At which pressure does the density of HgCdSe2 (P3m1) reach 6.866 g/cm³, within 0.030 g/cm³? I answer this with rev-vdW-DF2 calculations in CP2K 2026.2. I can give results for 0, 1, 2, 3 and 4 GPa only, since these are the settings at which runs are possible.

My first run is at 2 GPa and yields 6.729 g/cm³.

Because pressure raises the density and the current value is too low, the next setting to try is 3 GPa. It gives 6.850 g/cm³.

This is within the tolerance, so I stopped after two runs.